The goal is the pressure at which Nb (bcc) has a volume per atom of 16.6 Å³, to within 0.1 Å³. Each run uses LDA in VASP. Only 0, 5, 10, 15 and 20 GPa are open to calculation.

We start at 0 GPa and get 17.4 Å³.
Current value: too high. Because pressure lowers the volume per atom, we move to 5 GPa. Result: 16.9 Å³.
A straight line through the last two results points to 8.0 GPa. The nearest setting we can use is 10 GPa. It gives 16.6 Å³.
Close enough to the target of 16.6 Å³. The search ends after three runs.